Tuning the elastic constant C12 of GaCuO2 (R-3m) by pressure

This search concerned the pressure needed for GaCuO2 (R-3m) to reach an elastic constant C12 of 123.5 GPa, within 3.0 GPa. The elastic constant C12 was calculated with PBEsol, using VASP. Runs were possible at 0, 5, 10, 15 and 20 GPa and at no intermediate or further settings.

The first run, at 20 GPa, gave 146.6 GPa. At the outermost setting the value was too high. This left the settings on one side only, and of these 10 GPa was taken next. It gave 116.1 GPa.

With the target between the results at 10 GPa and 20 GPa, the next run was placed at 15 GPa and gave 131.3 GPa. Although the target of 123.5 GPa fell between the results for the neighbouring settings 10 GPa and 15 GPa, both missed it by more than the tolerance. The best of them was 10 GPa, which gave 116.1 GPa. A linear estimate put the target at about 12.4 GPa.